The search covers 15 crystals of space group P6_422, with the aim of finding a density of 4.721 g/cm³ (tolerance 0.400 g/cm³). Candidates were calculated one after another with PET-MAD-S 1.6 in UPET 0.3.1.

Known values of the mean atomic mass for the candidates are as follows.

| candidate | mean atomic mass (u) |
|---|---|
| TaAl2 | 78 |
| MgTe | 76 |
| TaIr2 | 188 |
| VSi2 | 36 |
| TaSi2 | 79 |
| TaAg2 | 132 |
| NbSi2 | 50 |
| SiO2 | 20 |
| CrSi2 | 36 |
| CdTe | 120 |
| ZnSe | 72 |
| ZnO | 41 |
| TaRu2 | 128 |
| NbCu2 | 73 |
| ZnS | 49 |

Earlier results for crystals of space group P6_422 show that those with a higher mean atomic mass mostly have a higher density. This trend guided the choice of candidates. For NbSi2, the first candidate, the calculated density is 5.701 g/cm³. To lower the result, a candidate with a lower mean atomic mass was selected: VSi2, with 36 u. It gives 4.795 g/cm³. The result matches the target of 4.721 g/cm³ within the tolerance, so this is the crystal sought.